## AlCuO2 (R-3m): finding the biaxial strain in the (0001) plane that gives a chosen density

At which biaxial strain in the (0001) plane does the density of AlCuO2 (R-3m) come to 5.100 g/cm³, within 0.020 g/cm³? I answered this with rigid-ion Morse calculations in LAMMPS. Runs can be done at -1.6, -0.8, 0, +0.8 and +1.6 % and at no other setting.

The search began at 0 %, with a result of 5.169 g/cm³.

At this point the result was too high. It is known that stretching a crystal usually lowers its density, and that told me which side to search on. The next setting was +1.6 %, with a result of 5.019 g/cm³.

Following a straight line through the last two runs leads to about +0.74 %. The nearest available setting, +0.8 %, gave 5.093 g/cm³.

Since this lies within the tolerance, no further runs were needed. The search took three runs in total.